# Searching crystals that contain chlorine for a given shear modulus

The question is which of 10 crystals that contain chlorine has a shear modulus of 6.07 GPa, within 0.60 GPa. I calculated the shear modulus one candidate at a time with PET-MAD-S 1.6 in UPET 0.3.1. Here is the volume per atom for each candidate, taken from earlier calculations:

| candidate | structure | volume per atom (Å³) |
|---|---|---|
| Cs2SnBr3Cl3 | R3m | 34.437 |
| Rb2PtCl6 | Fm-3m | 27.810 |
| Rb4PdPtCl8 | I4/mmm | 32.200 |
| Na3Li3Br2Cl4 | C2/m | 20.826 |
| Cs2InAgClF5 | I4mm | 20.765 |
| LiCl | rock salt | 16.779 |
| BaSrLi2Cl6 | P4/mmm | 22.297 |
| In7CCl12 | R-3 | 26.060 |
| Cd2AsCl | P3m1 | 29.372 |
| Ba4H3Cl4F | I-42m | 23.304 |

In earlier results for crystals that contain chlorine, the ones with a larger volume per atom mostly had a lower shear modulus, which is what I used here.

1. For BaSrLi2Cl6, my first candidate, the shear modulus is 22.35 GPa.
2. Since the value is too high, the next choice is Cs2SnBr3Cl3, whose volume per atom is larger at 34.437 Å³. The result is 5.13 GPa.
3. Linearly, the last two results point to a volume per atom of about 33.774 Å³. The nearest remaining crystal is Rb4PdPtCl8 with 32.200 Å³. It comes out at 6.30 GPa.

That matches 6.07 GPa, so this is the crystal I was after, found in three runs.